Which share of Ni replaced by Ir gives Ni2SiGe (Pmm2) a volume per atom of 12.498 Å³, to within 0.100 Å³? Calculations with PBE in the unnamed code are used to find out. Consider only 0, 25, 50, 75 and 100 %, since runs at any other setting are not possible here.

We begin at 100 % and obtain 14.513 Å³. At the outermost setting the value is too high. The remaining candidates all lie on one side, and the next is 50 %. This run gives 13.541 Å³. We proceed further, to 0 %, because the previous step fell short. It gives 12.556 Å³. The tolerance is satisfied, and the search is complete.